The aim is to find the pressure at which the Fermi velocity of Ca2N (R-3m) reaches 4.268 ×10⁵ m/s, to within 0.020 ×10⁵ m/s. Calculations with LDA in FLEUR MaX-R8.1 are used for this. The crystal structures had been relaxed beforehand with PBE. Only the following settings can be calculated: 0, 1.5, 3 and 4.5 GPa.

A first run at 0 GPa yields 4.528 ×10⁵ m/s. The search began at one end of the range, where the value came out too high. Moving to the only side left, 1.5 GPa gives 4.392 ×10⁵ m/s. By a linear estimate the target lies at about 2.9 GPa. The nearest setting is 3 GPa, and it returns 4.268 ×10⁵ m/s. That meets the target of 4.268 ×10⁵ m/s within the tolerance, and the search stops after three runs.

The complete set of runs, listed in the order performed, is as follows.

| pressure (GPa) | mean Fermi velocity (×10⁵ m/s) |
|---|---|
| 0 | 4.528 |
| 1.5 | 4.392 |
| 3 | 4.268 |